We look for the share of Te replaced by Se at which Ge2BiSb3Te8 (Cm) has a lattice parameter b of 6.0230 Å, within 0.0200 Å, using PBEsol calculations in the unnamed code. Calculations are available only at the following settings: 0, 37.5, 50, 75 and 100 %.

The search begins at 37.5 %, with a result of 5.9303 Å. Since the result is too low and one run cannot tell the direction, a second run follows at 75 %. It gives 5.8161 Å.

From the last two runs, a linear estimate gives about 7 %. The closest available setting, 0 %, yields 6.0213 Å. That falls within the tolerance, which ends the search. It took three runs in total.